Find, with LDA in GPAW with local orbitals, the pressure that gives H4C8N (P-1) a band gap of 1.40 eV within 0.01 eV. Each structure was first relaxed with r2SCAN+D3(BJ). The calculations can be run at 0, 1, 2 and 3 GPa and at no other setting.

A first run at 1 GPa yields 1.29 eV. Too low, but which way to go is not yet known. At 3 GPa: 1.13 eV. The last two runs, joined by a straight line, point to about -0.4 GPa. At 0 GPa, the closest available, the result is 1.40 eV. This lies within the tolerance. Done after three runs.